We want a band gap of 0.69 eV for Li3Sb (P6_3/mmc), within 0.01 eV. The setting to change is the pressure. All runs are HSE06@PBE calculations in GPAW. We did not relax the structures again. They had been relaxed with PBEsol before. We can only run the calculation at 0, 1.5, 3 and 4.5 GPa. No other settings are available.

We begin with 0 GPa and obtain 0.95 eV. The first run used the setting at one end of the range, and its result was too high. Only settings on one side remain. The next run uses 3 GPa and gives 0.78 eV.

A straight line through the last two runs reaches the target at about 4.6 GPa. The nearest available setting is 4.5 GPa. It gives 0.69 eV. This meets the target. The search is over after three runs.